# Finding a crystal with a set elastic constant C33 among crystals of space group P4/mmm

We searched 13 crystals of space group P4/mmm for an elastic constant C33 of 226 GPa within 8 GPa, running MACE-MPA-0 in MACE 0.3.16 on one candidate at a time.

Each candidate's mean nearest-neighbour distance, taken from earlier calculations, is given in the table.

```
candidate   mean nearest-neighbour distance (Å)
Cd2AgH3O                                  2.254
MnCuHg2                                   2.835
MgZn3O4                                   2.149
Ti2MnPbO6                                 2.110
Al2CuAg                                   2.658
BaSrRu2O6                                 2.164
Co2NiCu                                   2.483
Hf2VCo                                    2.774
Al5Co                                     2.636
Ba2Zr3PbO9                                2.291
BaSr2Ge3O9                                2.096
Tl2ICl                                    3.446
NbCo2Cu                                   2.562
```

Earlier results for crystals of space group P4/mmm showed that those with a larger mean nearest-neighbour distance mostly had a lower elastic constant C33, and this guided the choice.

First, Tl2ICl was calculated and gave 34 GPa.

To bring the value up, we picked Al2CuAg, with a smaller mean nearest-neighbour distance of 2.658 Å, and obtained 109 GPa.

The result was below the target, so BaSrRu2O6 came next, at a smaller mean nearest-neighbour distance of 2.164 Å. It gave 232 GPa.

That matched the target of 226 GPa, so the search stopped after three runs.